This section follows a search among 9 crystals of four elements for a formation energy of -0.68 eV/atom, within 0.10 eV/atom, in which the candidates are calculated one at a time with r2SCAN in the unnamed code.

The table below gives the volume per atom of every candidate, taken from earlier calculations.

```
candidate	volume per atom (Å³)
Hf2Ti5IrSi8 (Pm)	15.112
LuScSi2O7 (C2)	11.971
Al2InB2N5 (R3m)	9.555
VWCN (R3m)	9.767
MgZrAl2O6 (P4/mmm)	9.487
Cu3Si2GeP6 (C2)	17.878
ZnCd2SeS2 (Imm2)	24.388
Al2In4Sb5P (P3m1)	31.598
AlGa3InSb5 (R3m)	30.221
```

In earlier results for crystals of four elements, the volume per atom and the formation energy have mostly risen together, so that a larger volume per atom points to a higher formation energy. This serves as a guide for the search.

The first candidate is AlGa3InSb5, whose formation energy comes out as -0.22 eV/atom.

As the last result is too high, we move to Cu3Si2GeP6, whose volume per atom is smaller at 17.878 Å³, and obtain -0.17 eV/atom.

Contrary to the rule of thumb, Cu3Si2GeP6 takes the result further from the target, which shows that the volume per atom is not the only factor at work. We continue the search all the same. To bring the result down, a crystal with a smaller volume per atom is chosen, namely Hf2Ti5IrSi8 at 15.112 Å³, and it yields -0.72 eV/atom.

That agrees with -0.68 eV/atom within the tolerance, so this crystal is the one we were looking for.